Finding the biaxial strain in the (0001) plane that gives SiC4 (R3m) its wanted mean nearest-neighbour distance

We ask at which biaxial strain in the (0001) plane the mean nearest-neighbour distance of SiC4 (R3m) reaches 1.6149 Å, within 0.0007 Å, and answer this with calculations using PBE in VASP. Runs are available at -2, -1, 0, +1 and +2 % and at no other settings.

A first run at 0 % returns 1.6182 Å. The search now has a value that is too high. Because stretching a crystal usually moves its atoms apart, it turns to -2 %, and this run produces 1.6108 Å.

A straight line through the last two runs reaches the target at about -0.9 %. The nearest available setting is -1 %, and it gives 1.6145 Å. This meets the target of 1.6149 Å within the tolerance, so no further runs are needed.